The goal here is to find the thickness of a film with (11-20) faces at which Al2PN (P3m1) has a minimum direct gap of 3.22 eV, within 0.08 eV. We answer this with r2SCAN, using VASP. The runs can only be made at the following settings: 3.5, 5.2, 6.9 and 8.6 Å.

As a starting point, we take 5.2 Å. The result is 2.05 eV.

The result lies too low. One point alone does not show the trend, so we add a run at 6.9 Å, which yields 1.99 eV.

Since the last step went the wrong way, the next run is at 3.5 Å, on the other side. The result is 3.16 eV.

This is within the tolerance, so the search ends after three runs.